ZrWO5 (I4mm): adjusting the pressure to obtain a set change in volume per atom

The question was at which pressure ZrWO5 (I4mm) would have a change in volume per atom of −1.174 %, to within 0.200 %. Calculations with PET-OMAD-S in UPET were used to answer it. Because runs were possible at 1.5, 3, 4.5 and 6 GPa only, the search was restricted to this set of settings.

At 3 GPa, the first calculation gave −2.380 %. The value was below the target. Since one run could not show the direction, a second run was made at 1.5 GPa, which gave −1.204 %. As this was close enough to −1.174 %, the search was finished.